Band gap of AlGaIn6N8 (P3m1) as a function of strain along [0001] under uniaxial stress

For AlGaIn6N8 (P3m1), the strain along [0001] under uniaxial stress is varied until the band gap is within 0.005 eV of 1.375 eV. All runs use HSE06@PBE in GPAW 26.7.0. Before the property calculations, each structure was relaxed with PBEsol. The permitted settings are -4.5, -3, -1.5 and 0 %. No other values can be requested.

The search starts at 0 %, which gives 1.304 eV. −1.5 % is run second. The first run used an extreme setting and gave too low a value, which leaves only settings on one side. The value for −1.5 % is 1.377 eV. With 1.377 eV at −1.5 %, the target of 1.375 eV is met after two runs. Interpolating between the calculated points gives about −1.46 % for exactly 1.375 eV.